For ScInW2O8 (P-3m1), we search for the pressure that gives a density of 5.88 g/cm³ within 0.04 g/cm³. The calculations use PBEsol in VASP. The available settings are 0, 2, 4, 6 and 8 GPa, and no others.

We start at 0 GPa and obtain 5.09 g/cm³.
The value so far is too low. Since pressure raises the density, the next run moves to 4 GPa, which gives 5.55 g/cm³.
Drawing a straight line through the last two results, we expect the target at about 6.9 GPa. The nearest setting, 6 GPa, yields 5.71 g/cm³.
A linear estimate from the last two runs places the target near 8.1 GPa. We run at 8 GPa, the closest setting available, and obtain 5.86 g/cm³.
With this value inside the tolerance, no further run is needed.